Hunting through crystals of space group P3m1 that contain arsenic for a target volume per atom

My aim was a crystal with a volume per atom of 22.95 Å³, within 0.50 Å³, chosen from 11 crystals of space group P3m1 that contain arsenic. I calculated each candidate's volume per atom in turn with LDA in CP2K.

The mean atomic mass is already known for all candidates, as listed here:

```
candidate    mean atomic mass (u)
AlInSbAs                    84.62
Ga2SbAs3                    81.00
Cd2AsBr                     94.91
ScBAs2                      51.40
AlBBiAs                     80.42
Cd2AsI                     106.66
Ga2InB3As6                  61.35
Al2Ga3InAs6                 68.96
Al3GaSb2As2                 68.00
AlGa2As2P                   57.87
Cd2AsCl                     83.80
```

Earlier results offer a useful hint for crystals of space group P3m1 that contain arsenic. Those with a higher mean atomic mass mostly also have a larger volume per atom, so I chose with that in mind. The first candidate is Ga2InB3As6, and its volume per atom comes out as 16.50 Å³. The result is below the target, so I picked Cd2AsCl, whose mean atomic mass is higher at 83.80 u. It gives 27.82 Å³. A linear estimate points to a mean atomic mass of roughly 74.14 u. Among the remaining crystals, Al2Ga3InAs6 is closest at 68.96 u, and its result is 23.11 Å³. So this is the crystal the search was meant to find.